We ask what shear strain between [0001] and [1-100] brings the minimum direct gap of Al2AsP (R3m) to 1.897 eV, allowing a deviation of 0.010 eV. The answer is sought through calculations with PBEsol in GPAW. Only the settings 0, +1.2, +2.4 and +3.6 % are open to calculation, which means that the value in question has to be located within this fixed set.

At 0 %, the starting point, the result is 2.125 eV. The search began at an end of the available settings, where the result proved too high. With every remaining option on the opposite side, the natural next step was +1.2 %, and it produced 2.084 eV. The last step went the right way but not far enough, so the next run goes further, to +2.4 %. It gives 1.995 eV. Taking the last two results as lying on a straight line gives an estimate of about +3.7 % for the target. The closest setting available is +3.6 %, where the calculation gives 1.902 eV. This lies within the tolerance, and the search ends here.